### Choice of biaxial strain in its plane to reach a specified maximum zone-centre phonon frequency without LO shift for BN (single layer)

Using CP2K 2026.2 with PBE, a series of runs is made to locate the biaxial strain in its plane at which the maximum zone-centre phonon frequency without LO shift of BN (single layer) matches 1287.73 cm⁻¹ to within 8.00 cm⁻¹. Calculations can be run only at the following settings: -1, 0, +1 and +2 %.

The search begins at 0 %, where the value is 1340.71 cm⁻¹. The value is too high. With only one point there is no indication of direction, so a second run follows at +1 %, giving 1287.18 cm⁻¹. With this the target of 1287.73 cm⁻¹ is met to within tolerance, and no further runs are needed.